This section looks for the thickness of a film with (110) faces that gives NaNO2 (Imm2) a band gap of 4.71 eV, allowing a tolerance of 0.02 eV. The calculations were carried out with HSE06@PBE in GPAW. The geometries come from an earlier relaxation with r2SCAN. It should be said that runs could only be carried out at 6.1, 9.1, 12.1 and 15.2 Å, and no intermediate settings were considered.

A first run was made at 9.1 Å, and the result is 4.47 eV. This is too low. One result is not enough to tell which way to move, so a second run was done at 15.2 Å, and it gives 4.36 eV. Going the other way, to 6.1 Å, gives 4.71 eV. This is close enough to 4.71 eV to meet the tolerance, and so the search ended.